This section looks among 12 films that contain gallium for one whose band gap lies within 0.08 eV of 0.43 eV. Each candidate was calculated in turn with PBEsol in the unnamed code.

The table below lists the mean nearest-neighbour distance of each candidate, taken from earlier calculations.

| candidate | crystal structure | film | mean nearest-neighbour distance (Å) |
|---|---|---|---|
| GaInAg2Se4(100) | I-4 | 15.0 Å | 2.46 |
| GaIn2P3(11-20) | P3m1 | 10.1 Å | 2.43 |
| Ga3As2P(100) | Imm2 | 3.9 Å | 2.34 |
| NbGaO4(010) | Cmmm | 13.4 Å | 1.94 |
| GaFe3(311) | Cu3Au type | 6.5 Å | 2.43 |
| Ga2In3As5(100) | Imm2 | 6.3 Å | 2.52 |
| AlGa8Ni6(0001) | R-3 | 9.7 Å | 2.40 |
| AlGa4P5(11-20) | R3m | 7.7 Å | 2.33 |
| Al5GaN6(10-10) | P31m | 4.7 Å | 1.83 |
| Ga2AsN(11-20) | R3m | 7.1 Å | 2.04 |
| ScZnGaO4(11-20) | R3m | 8.2 Å | 1.93 |
| HfGaNi(10-10) | P-62m | 5.9 Å | 2.51 |

Earlier results for films that contain gallium show that those with a larger mean nearest-neighbour distance mostly have a smaller band gap, and I used this to guide the choice.

I began with NbGaO4(010), which gave 1.89 eV.

This is too high, so I turned to a crystal with a larger mean nearest-neighbour distance: Ga3As2P(100), whose mean nearest-neighbour distance is 2.34 Å. It gave 1.60 eV.

To bring the value down, I chose Ga2In3As5(100), whose mean nearest-neighbour distance is larger at 2.52 Å. Its result was 0.38 eV.

Its value matches the target of 0.43 eV within the tolerance, so this is the crystal I was looking for.